Volume per atom of ZnCdSe2 (R3m) as a function of share of Se replaced by Te

Goal of this search: a volume per atom of 25.0 Å³ for ZnCdSe2 (R3m), with a tolerance of 0.3 Å³. The setting varied is share of Se replaced by Te. Calculations use PBEsol in VASP. We may pick from 0, 25, 50, 75 and 100 %. No other setting can be run.

The first run, at 50 %, gives 28.1 Å³. Too high, then. With one run, the direction is not yet clear. We try 25 % next and get 26.7 Å³. The change helped, but the target is not reached yet. Next is 0 %, further along. It gives 25.2 Å³. Close enough. The target of 25.0 Å³ is reached, and the search ends after three runs.